This search identifies, among 11 crystals that contain nitrogen, a crystal whose elastic constant C11 equals 442 GPa within 10 GPa, calculating one candidate at a time (PET-OMat-S, UPET 0.3.1). The formation energy of each candidate is known from earlier calculations, as listed below.

| candidate | structure | formation energy (eV/atom) |
|---|---|---|
| Al5In2N7 | I-4m2 | -0.968 |
| Zr5SiN8 | R-3m | -1.333 |
| ZrHf2N2 | R3m | -1.504 |
| NbSi3N4 | Pm-3m | 0.173 |
| Al5As2N3 | I-4m2 | -0.730 |
| KLiSnN2 | P-4m2 | -0.097 |
| Ti2BrN | P-6m2 | -0.922 |
| ZrHfTi4N6 | P3m1 | -1.761 |
| YGaN2 | P-4m2 | -0.854 |
| Hf5C2N3 | I4/mmm | -1.526 |
| GdYN2 | P4/mmm | -1.714 |

For crystals that contain nitrogen, earlier results link a higher formation energy mostly to a lower elastic constant C11. This guides the selection.

The calculation begins with Al5In2N7 and yields 320 GPa.

The value is too low. GdYN2, with a lower formation energy (-1.714 eV/atom), gives 294 GPa.

The result of GdYN2 moved away from the target, against the rule of thumb, so the formation energy is not all that counts. The search continues. Since the value lies below the target, we turn to ZrHfTi4N6, whose formation energy is lower at -1.761 eV/atom. It gives 434 GPa.

After three runs, ZrHfTi4N6 gives 434 GPa and meets the target.